We want a crystal with a formation energy of -0.416 eV/atom, within 0.080 eV/atom, from a list of 11 crystals of four elements. Method: HSE06, program: VASP 6.6.1, one candidate per run. The candidates with their known mean atomic mass:

```
candidate   structure  mean atomic mass (u)
NbAg3Te3Se       Ima2                   110
V2GaInO8          P-1                    35
YAlIn2N4         Cmmm                    50
ScTaPb2O6      P2_1/c                    74
Al2TeSeS           Cc                    59
Sr2ScBiO6         R-3                    53
Ga2Cu2Te3S         Pc                    85
Ba2AlGa3O8         P3                    46
ScAlIn2N4        Cmmm                    45
GaCd2AgS4       I-42m                    66
Ca2ScTaO6       Fm-3m                    40
```

In earlier results for crystals of four elements, those with a higher mean atomic mass mostly showed a higher formation energy. So we lean on the mean atomic mass when choosing. First candidate: Ba2AlGa3O8, with a formation energy of -2.552 eV/atom. Below target. Next is Ga2Cu2Te3S, with a higher mean atomic mass (85 u). Result: -0.464 eV/atom. That settles it: this is the crystal we were looking for.